What strain along [0001] under uniaxial stress brings LaLuO3 (P3m1) to the wanted transverse strain

Problem: find the strain along [0001] under uniaxial stress for which the transverse strain of LaLuO3 (P3m1) is 0.39 %, within 0.04 %. Method: calculations with PBE+D3(BJ), carried out in SIESTA. Runs are possible at -1.6, -0.8, +0.8 and +1.6 % and at no other setting.

We start at +0.8 %. The result is -0.19 %. The value so far is too low. Since a crystal that is stretched in one direction usually shrinks across it, the next setting to try is -0.8 %, which gives 0.19 %. A straight line through the last two runs reaches the target at about -1.64 %. The nearest available setting is -1.6 %, which gives 0.38 %. This meets the target of 0.39 % within the tolerance, and the search ends.